The uniaxial stress of Sn (fcc) is calculated at several values of strain along [111] under uniaxial stress with PET-MAD-S 1.6 in UPET, until it reaches -0.67 GPa to within 0.07 GPa. Results can only be obtained for -2.4, -1.2, +1.2 and +2.4 %.

Starting at -1.2 %, the result is -0.40 GPa. At this stage the result is too high. It is known that more stretching needs more tensile stress, so the search moved to -2.4 %, which gave -0.72 GPa. This lies within the tolerance, so the search ends here. An interpolation between the runs puts the point of exactly -0.67 GPa at roughly -2.21 %.